Here the aim is to adjust the share of Ge replaced by Si until the mean nearest-neighbour distance of Ge3N4 (P6_3/m) comes within 0.0050 Å of 1.7912 Å. Each run is a calculation with PBE in Quantum ESPRESSO 7.5. The calculations can be carried out only at the following settings: 0, 33.3, 66.7, 83.3 and 100 %.

To begin with, we try 100 %, and the result is 1.7452 Å. With the first run at an end of the range and its result too low, the remaining candidates lie on one side. 83.3 % is run next and gives 1.7506 Å. Since the last step brought us closer without reaching the target, we continue in the same direction to 66.7 %. The result is 1.7579 Å. We moved the right way, but not far enough. The next run is therefore at 33.3 %, further on, and gives 1.7892 Å. With this result the target is met within the tolerance. In total the search required four runs.